Screening crystals that contain fluorine for a target density

This search covers 12 crystals that contain fluorine. We seek a density of 2.8 g/cm³ within 0.2 g/cm³. Each candidate is calculated in turn with r2SCAN in the unnamed code. The known mean atomic masses of the candidates are as follows.

```
candidate	mean atomic mass (u)
KRb2TlF6 (Fm-3m)	52.8
NaHgF3 (cubic perovskite)	56.1
Rb2NaCrF6 (Fm-3m)	36.0
KH3F4 (R-3c)	14.8
CaH2F4 (Fddd)	16.9
CuF (NiAs type)	41.3
NaF (NiAs type)	21.0
TlPbF3 (cubic perovskite)	93.7
Yb2F (I4/mmm)	121.7
RbCdCO3F (P-6m2)	39.6
NaF (zinc blende)	21.0
Ca3CdF8 (Cmmm)	32.1
```

Earlier results for crystals that contain fluorine show that a higher mean atomic mass mostly goes with a higher density. This guides the choice.

The search begins with NaHgF3, which gives 5.1 g/cm³.

Since the value is too high, we try NaF (NiAs type). Its mean atomic mass of 21.0 u is lower. The result is 2.9 g/cm³.

This crystal is the one sought, and the search stops.